**Degree of spin polarisation near the Fermi level of crystals of space group R3: search for a target value**

The aim is a crystal among 8 crystals of space group R3 whose degree of spin polarisation near the Fermi level is 38 %, within 1 %. The degree of spin polarisation near the Fermi level is obtained with optB88-vdW in VASP 6.6.1 for one candidate after another. Structures used here come from an earlier relaxation with PBEsol. The candidates and their known mean atomic masses are:

| candidate | mean atomic mass (u) |
|---|---|
| Co3RuSi4 | 48.8 |
| MnCo3Sn3Pb | 99.4 |
| MnCo3Ge3Pb | 82.1 |
| InCo4Ge3 | 71.1 |
| GaCo4Ge3 | 65.4 |
| AlCo4Ge3 | 60.1 |
| MnCo3Si3Pb | 65.4 |
| ZnCo4Ge3 | 64.9 |

Earlier data on crystals of space group R3 show that the degree of spin polarisation near the Fermi level is mostly higher where the mean atomic mass is higher. This holds for crystals of space group R3 and directs the search. The search starts with MnCo3Ge3Pb, which gives 55 %. Since the value is above the target, Co3RuSi4 is chosen for its lower mean atomic mass of 48.8 u. Its result is 36 %. With the value too low, the next candidate is ZnCo4Ge3, with a higher mean atomic mass (64.9 u). It yields 38 %. This crystal meets the target of 38 %, so the search stops here.